Searching crystals that contain magnesium for a given band gap

Among 13 crystals that contain magnesium, one is sought whose band gap is 4.162 eV, within 0.200 eV. Each candidate is calculated in turn, using PBE+D3 in CP2K 2026.2. The candidates and their known values of mean atomic mass are shown below.

```
candidate    structure  mean atomic mass (u)
MgTl2N2           R-3m                 92.22
Mg2Cd2Te3Se         C2                 91.90
MgO           wurtzite                 20.15
MgSiN2          Pna2_1                 20.10
MgAg         CsCl type                 66.09
Mg2CdP2          P-4m2                 44.59
MgAl2Cu           Cmcm                 35.45
MgSiO3            Imm2                 20.08
Mg3Zn4O7           R3m                 31.89
Mg4SiSnO8        F-43m                 26.57
MgZnCl4           Cmmm                 38.58
MgCdO2          P4/mmm                 42.18
Mg2CdAs2         P-4m2                 62.17
```

Earlier work on crystals that contain magnesium gives a rule. A higher mean atomic mass mostly means a smaller band gap. The search follows this rule.

The first candidate is MgTl2N2. Its band gap comes out as 0.000 eV.

The value is too low. So the search moves to a lower mean atomic mass. The next candidate is Mg3Zn4O7 (31.89 u), which gives 1.056 eV.

This falls short of the target. The next crystal, MgSiO3, has a lower mean atomic mass of 20.08 u. Its result is 4.240 eV.

The value is close enough to 4.162 eV. This crystal is therefore the answer.